Finding a target volume per atom for ZrTiSe2S2 (P3m1) by varying the biaxial strain in the (0001) plane

At which biaxial strain in the (0001) plane does the volume per atom of ZrTiSe2S2 (P3m1) reach 21.38 Å³, within 0.03 Å³? We answer this with calculations using PBE+D3(BJ) in the unnamed code. Runs are available at -0.5, 0, +0.5 and +1 % and at no other settings.

Starting at 0 %, the calculation returns 21.11 Å³. The value so far is too low. We know that stretching a crystal usually gives it more volume, so the next setting to try is +0.5 %. It gives 21.27 Å³.

A linear estimate from the last two runs points to about +0.84 %. The nearest setting available is +1 %, and there the result is 21.44 Å³. This search does not succeed. The neighbouring settings +0.5 % and +1 % give results on either side of the target of 21.38 Å³, but both are outside the tolerance. The closer result belongs to +1 %, at 21.44 Å³. Joining the two results with a straight line, we would expect the target at about +0.82 %.